This section records a search for the strain along [1-100] under uniaxial stress that brings the volume per atom of FeSe (NiAs type) to 14.660 Å³, with a tolerance of 0.008 Å³. All runs use PBEsol in VASP. Calculations are available only at the following settings: -1.5, -0.75, 0, +0.75 and +1.5 %.

A first calculation at 0 % gives 14.622 Å³.

As the result to date is too low, and because stretching a crystal usually gives it more volume, the search moves to +0.75 %. This gives 14.661 Å³. That is close enough to 14.660 Å³, and no further runs are made. In total two runs were needed.